# Adjusting the pressure to obtain the required lattice parameter c in AlB3N4 (Imm2)

The aim is to find the pressure at which the lattice parameter c of AlB3N4 (Imm2) reaches 4.6853 Å, to within 0.0009 Å. This is answered with PET-MAD-S 1.6+D3(BJ) calculations in UPET 0.3.1. Calculations can be run only at the following settings: 0, 1.5, 3 and 6 GPa.

The search begins at 0 GPa, where the value is 4.6940 Å. The value so far is too high. Since pressure usually shortens the lattice parameters, the next setting lies on the side this indicates, and 3 GPa gives 4.6851 Å. This falls within tolerance, so the search is complete after two runs. Interpolation between the results puts the setting for exactly 4.6853 Å at approximately 2.93 GPa.